Using SevenNet with SevenNet-0, we screen 11 crystals that contain cadmium one by one for a Debye temperature of 277.66 K within 8.00 K. Previously calculated mean nearest-neighbour distances of the candidates are given below.

```
candidate   structure  mean nearest-neighbour distance (Å)
Cd2SeSO8           Pm                                 1.70
Zn2Cd2SeS3        R3m                                 2.46
Mg3CdO4          P2/m                                 2.17
Mg2ZnCd3S6       P2/m                                 2.53
CdCu2SiO4      Pmn2_1                                 1.81
Cd3Cu4O7         Imm2                                 2.03
MgCdSeS          P3m1                                 2.56
CdF2         fluorite                                 2.37
Mg3CdO4          P3m1                                 2.01
MgZn2Cd2O5         Cm                                 2.04
Cd2SnTe2Se       Imm2                                 2.95
```

Earlier results for crystals that contain cadmium show that a larger mean nearest-neighbour distance mostly goes with a lower Debye temperature, which guides the choice.

1. We start with Cd2SeSO8, whose Debye temperature comes out as 289.14 K.
2. The result exceeds the target. Next is CdCu2SiO4, with a larger mean nearest-neighbour distance of 1.81 Å, which yields 301.14 K.
3. Contrary to the rule of thumb, CdCu2SiO4 moved the result away from the target. The mean nearest-neighbour distance alone does not decide, and the search goes on. To lower the result, the next candidate has a larger mean nearest-neighbour distance: Mg3CdO4 (P3m1) at 2.01 Å, yielding 419.39 K.
4. Against the rule of thumb, the value for Mg3CdO4 (P3m1) moved away from the target. The mean nearest-neighbour distance is therefore only a partial guide, and the search proceeds. Since the value lies above the target, we turn to Mg2ZnCd3S6, whose mean nearest-neighbour distance is larger at 2.53 Å. It gives 277.00 K.

This is the crystal sought, found after four runs.